Our question is simple to state: what share of Al replaced by Sn brings the maximum gap near the Fermi level of AlAs (zinc blende) to 1.438 eV, to within 0.060 eV? Calculations with LDA in CP2K 2026.2 will tell us. The geometry of each crystal comes from an earlier relaxation with r2SCAN, a separate method. Runs are available at 0, 6.25, 12.5 and 25 % and at no other settings.

Our starting point is 25 %, which gives 0.482 eV.
The value from the first run, made at the end of the range, is too low. The remaining settings all lie on one side, so 12.5 % comes next. It yields 0.570 eV.
The last step went the right way but not far enough, so we go further, to 0 %. This gives 1.562 eV.
Now the target is bracketed by 0 % and 12.5 %. A run at 6.25 %, between the two, gives 1.254 eV.
The search ends without a match. The settings 0 % and 6.25 % sit next to each other, and the target of 1.438 eV falls between their results, yet both miss the tolerance. Of the two, 0 % comes closest with 1.562 eV. If we draw a straight line between the two results, it meets the target at roughly 2.5 %.

It helps to collect all the runs in one place, so the table below gives them in the order they were made.

| share replaced (%) | max. gap near the Fermi level (eV) |
|---|---|
| 25 | 0.482 |
| 12.5 | 0.570 |
| 0 | 1.562 |
| 6.25 | 1.254 |